### Screening films with (100) faces that contain germanium for a chosen ionisation energy

To find the crystal among 11 films with (100) faces that contain germanium whose ionisation energy is 5.01 eV, within 0.10 eV, the candidates were calculated one by one with VASP 6.6.1 at the PBEsol level.

The following table summarises the band gap of each candidate as known from earlier calculations.

| candidate | crystal structure | film | band gap (eV) |
|---|---|---|---|
| ZrGeO4(100) | Cmmm | 6.5 Å | 1.733 |
| Si2Ge3Sn(100) | I-4m2 | 4.0 Å, H-capped | 1.383 |
| Si5Ge(100) | Imm2 | 5.8 Å, H-capped | 1.354 |
| GeTe(100) | – | 12 Å, Ge at the surface | 0.451 |
| Si2Ge(100) | C2/m | 11.7 Å, H-capped | 0.865 |
| GeSn(100) | Pmma | 6.5 Å, H-capped | 0.863 |
| GeSnO4(100) | Pmn2_1 | 9.2 Å | 0.493 |
| GeSn4Te5(100) | I4 | 4.9 Å | 0.228 |
| Si3GeSn2(100) | I-4m2 | 8.3 Å, H-capped | 0.807 |
| GeO2(100) | P4_32_12 | 7.5 Å | 2.463 |
| CaLi2GeO4(100) | I-42m | 5.1 Å | 3.470 |

Since earlier results for films with (100) faces that contain germanium show that a larger band gap generally comes with a higher ionisation energy, this was used as a guide in the search.

The first calculation was done for GeTe(100), and the result is 4.25 eV. This is too low, so the next candidate should have a larger band gap: GeSn(100), with a band gap of 0.863 eV, which gives 4.56 eV. A straight line through the last two results puts the target at a band gap of about 1.461 eV. Of the remaining candidates, Si2Ge3Sn(100) comes closest with 1.383 eV, and it gives 4.67 eV. Because the last result is too low, ZrGeO4(100) was taken next, as its band gap of 1.733 eV is larger, and the calculation gives 7.96 eV. Over four runs, no crystal with the desired properties turned up. According to the guiding rule and the values computed along the way, the band gap of the wanted crystal ought to lie between 1.383 eV and 1.733 eV, but none of the remaining candidates does. The nearest value we reached was Si2Ge3Sn(100)'s, at 4.67 eV.